We screen 11 crystals of space group I4/mmm for a volume per atom of 13.71 Å³, with a tolerance of 0.50 Å³. Each calculation uses MACE-MPA-0+D3(BJ) in MACE 0.3.16 and treats a single candidate.

For guidance, the known mean atomic mass of each candidate appears below.

| candidate | mean atomic mass (u) |
|---|---|
| SrC2 | 37.2 |
| NaAgO | 49.0 |
| Zr2HfO6 | 50.8 |
| CsAuBr3 | 113.9 |
| La2Ag2Ge3O10 | 51.3 |
| K2HgO2 | 62.2 |
| Sc2InN3 | 41.1 |
| YAlIn2N4 | 50.2 |
| Zr4As4C | 75.2 |
| Bi2SeO2 | 105.8 |
| SrLi2Ta2O7 | 47.9 |

Earlier results for crystals of space group I4/mmm show that a higher mean atomic mass mostly goes with a larger volume per atom. This trend guides the choice of candidates.

The first candidate is K2HgO2. Its volume per atom comes out as 21.67 Å³.

The value lies above the target, so we move to a lower mean atomic mass. Sc2InN3 has 41.1 u and gives 11.71 Å³.

A linear estimate from the last two results suggests a mean atomic mass near 45.3 u. The closest remaining candidate is SrLi2Ta2O7, with 47.9 u. Its result is 12.03 Å³.

The value lies below the target, so we move to a higher mean atomic mass. La2Ag2Ge3O10 has 51.3 u and gives 12.24 Å³.

The search ends without a match. The results so far and the search rule place the wanted crystal at a mean atomic mass between 51.3 u and 62.2 u. No untried candidate has a mean atomic mass in that range. The closest result was that of La2Ag2Ge3O10, at 12.24 Å³.